Our task is to find the pressure that brings the change in volume per atom of Pd4SiGe (P-6m2) to -1.2 %, within 0.2 %. Each trial is a calculation with PBE, run in GPAW 26.7.0. The choice is restricted. Runs are possible at 1.5, 3, 4.5 and 6 GPa, and not at values in between.

At 4.5 GPa, the starting point, the value comes out as -2.7 %. Too low. Since one run gives no direction, the next run is at 3 GPa, and it yields -1.8 %.

A linear estimate from the last two runs puts the target at about 2.0 GPa. The closest setting we can use is 1.5 GPa, and it gives -0.9 %. The settings 1.5 GPa and 3 GPa are neighbours, and the target of -1.2 % lies between their results. Neither result is within the tolerance, though. The closest is 1.5 GPa, with -0.9 %. A straight line between the two results reaches the target at about 2.0 GPa.